We had 14 films with (11-20) faces and wanted one with an ionisation energy of 6.22 eV, give or take 0.10 eV. Each candidate took its own optB88-vdW calculation in CP2K 2026.2, one after the other. The structures we used had already been relaxed with r2SCAN, a different method from the one used here.

The table below gave the band gap for every candidate, taken from earlier calculations.

```
candidate	crystal structure	film	band gap (eV)
Al3In2P5(11-20)	R3m	8.0 Å	1.5
Al4PN3(11-20)	P3m1	8.2 Å	1.1
CdSnAs2(11-20)	R-3m	4.0 Å	1.3
Al2GaAsP2(11-20)	P3m1	3.9 Å	2.1
TaSiC2(11-20)	R3m	6.4 Å	0.2
GaInAs2(11-20)	R3m	8.3 Å	0.9
Pb2TeS(11-20)	R-3m	4.4 Å	1.5
SrBi2O6(11-20)	P-31m	5.6 Å	0.9
GaCuO2(11-20)	R-3m	8.9 Å	0.6
InBP2(11-20)	R3m	7.3 Å	0.7
Sc3AlN4(11-20)	R-3m	7.7 Å	0.3
ZnHgSeS(11-20)	P3m1	4.1 Å	2.0
Sr2Au2AsP(11-20)	P-6m2	4.4 Å	0.6
Cs2O(11-20)	R-3m	4.1 Å	0.7
```

The choice was guided by earlier results for films with (11-20) faces, where those with a larger band gap mostly also had a higher ionisation energy.

We picked Sr2Au2AsP(11-20) to start with, and it came out at 3.85 eV. Since the result was below the target, we moved to a larger band gap and took Al3In2P5(11-20) (1.5 eV), which gave 5.75 eV. With the result below the target, we chose ZnHgSeS(11-20), which had a larger band gap at 2.0 eV, and got 6.17 eV. That result met the target, and we were done after three runs.